Target band gap: candidates from crystals that contain selenium

The question is which of 9 crystals that contain selenium has a band gap of 4.335 eV, to within 0.060 eV. The band gap is calculated for one candidate at a time with PBE0+D3(BJ) in the unnamed plane-wave code. The crystal structures had been relaxed beforehand with PBE. Known values of mean atomic mass for all candidates:

```
candidate   structure  mean atomic mass (u)
Zn5SeS4           R3m                  53.4
LiInSe2         I-42d                  69.9
KInSe2          I-42d                  78.0
InCuSe2         I-42d                  84.1
Mg5SeS4           R3m                  32.9
AlGaCu2Se4        I-4                  67.5
GaCuSe2         I-42d                  72.8
Cd5SeS4           R3m                  76.9
AlCuSe2         I-42d                  62.1
```

Previous results suggest that, for crystals that contain selenium, the band gap is mostly smaller where the mean atomic mass is higher. Candidates are picked with this in mind.

A first run on InCuSe2 returns a band gap of 1.238 eV. The value falls short, so we pick Mg5SeS4, with a lower mean atomic mass of 32.9 u. Result: 4.308 eV. That is the one. Two runs in all.